At which biaxial strain in the (0001) plane does the birefringence of AlAgS2 (P3m1) reach 0.15, within 0.01? This is answered by calculations with PBEsol in VASP. For this question, the available settings are -3, -1.5, 0, +1.5 and +3 % only.

The first run, at -3 %, gives 0.24.

An extreme setting was used first, and the value it produced is above the target. Because no setting lies further out, the search proceeds inward to 0 %, which gives 0.18.

From a linear estimate based on the last two runs, the target should be reached at roughly +1.5 %. The nearest available setting is +1.5 %, so the next run is made there. It gives 0.15.

Since this value is within the tolerance, no further run is needed. In total, the search took three runs.